This search varies the strain along [0001] under uniaxial stress for Si9Ge5 (R3m). The target is a mean nearest-neighbour distance of 2.3806 Å, give or take 0.0010 Å. The calculations use Tersoff in LAMMPS. The runs are limited to -1.5, -0.75, 0, +0.75 and +1.5 %.

We start at 0 %. The result is 2.3762 Å.

So far the result is too low. Since stretching a crystal usually moves its atoms apart, the next run uses +1.5 %. The result is 2.3851 Å.

A linear estimate from the last two runs points to about +0.74 %. We run at +0.75 %, the closest setting available. The result is 2.3810 Å.

This falls within the tolerance of the target value, 2.3806 Å. The search ends after three runs.